Which of 14 crystals that contain zinc had a band gap of 3.7 eV, within 0.2 eV? The band gap was calculated for one candidate at a time with PW91 in SIESTA 5.4.2. Before these calculations, the crystal structures had been relaxed with PBE. Before the search, the mean atomic mass was on hand for all candidates:

| candidate | mean atomic mass (u) |
|---|---|
| Ba2ZnCdSe2O2 (Pm) | 80.3 |
| Zn5CdS6 (Cm) | 52.6 |
| Zn3AlPt3Si (Amm2) | 104.6 |
| CaZn2As2 (P-3m1) | 64.1 |
| MgZn2SeS2 (P3m1) | 49.7 |
| ZnFeNiAu (Pmm2) | 94.2 |
| ZnP2O6 (C2/c) | 24.8 |
| Zn2P2O7 (C2/m) | 27.7 |
| Zn2CuO3 (Imm2) | 40.4 |
| Zn3AlPt3Pb (Amm2) | 126.9 |
| ZnCo3C (Pm-3m) | 50.8 |
| ZnCdSn2O6 (Cm) | 51.1 |
| ZnSiN2 (R3m) | 30.4 |
| Zn5SeS4 (R3m) | 53.4 |

For crystals that contain zinc, earlier results suggested that a higher mean atomic mass usually meant a smaller band gap, so the search followed that lead. The first candidate was ZnFeNiAu, with a band gap of 0.0 eV. The value was too low, pointing to a lower mean atomic mass. The next candidate, ZnP2O6 with 24.8 u, gave 4.6 eV. A straight line through the last two results put the target at a mean atomic mass of about 38.4 u. Of the remaining candidates, Zn2CuO3 came nearest, with 40.4 u, and it gave 0.0 eV. Fitting a straight line to the two latest results gave a mean atomic mass of about 27.9 u. The nearest remaining candidate, Zn2P2O7 with 27.7 u, yielded 3.8 eV. This was the crystal in question, since its value lay within the tolerance of the target.